Calculations with PBE in the unnamed code serve to establish the strain along [111] under uniaxial stress at which LiTi4CuS8 (F-43m) attains a mean nearest-neighbour distance of 2.343 Å, within 0.001 Å. The available runs are restricted to the settings -2, -1, 0, +1 and +2 %.

At 0 %, the first run yields 2.336 Å. The last value was too low. Because stretching a crystal usually moves its atoms apart, the search continued at +2 %, where the value is 2.343 Å. The result agrees with the target of 2.343 Å within the tolerance, so no further run is needed.